### Finding the biaxial strain in the (0001) plane that gives Al3SbAsP (P3m1) a chosen volume per atom

For Al3SbAsP (P3m1), the task is to locate the biaxial strain in the (0001) plane that gives a volume per atom of 23.258 Å³, with a tolerance of 0.080 Å³. The runs are done with LDA in SIESTA. It is worth keeping in mind that the runs are limited to a fixed set of settings, namely -4.5, -3, -1.5 and 0 %.

The first run, at 0 %, gives 23.743 Å³. Our current result is too high. We know from physics that stretching a crystal usually gives it more volume. This points to -1.5 % as the next setting, and the calculation gives 23.221 Å³. This is within the tolerance of the target, so the search ends here.